This section determines, by PBE calculations in VASP, the share of Ga replaced by In for which the lattice parameter a of AlGa4Sb5 (Cm) is 7.60 Å, within 0.02 Å. Calculations can be carried out only at the following settings: 0, 37.5, 62.5, 75 and 100 %.

The search begins at 100 %, where the result is 8.00 Å. At the limit of the range the value obtained was higher than required. The search therefore moves inward to 62.5 %, for which the calculation gives 7.88 Å. Since the last step moved toward the target without reaching it, the setting is taken further, to 37.5 %, giving 7.78 Å. The next run continues in the same direction, to 0 %, as the last step did not go far enough. It gives 7.60 Å. This result lies within the tolerance, and the search ended.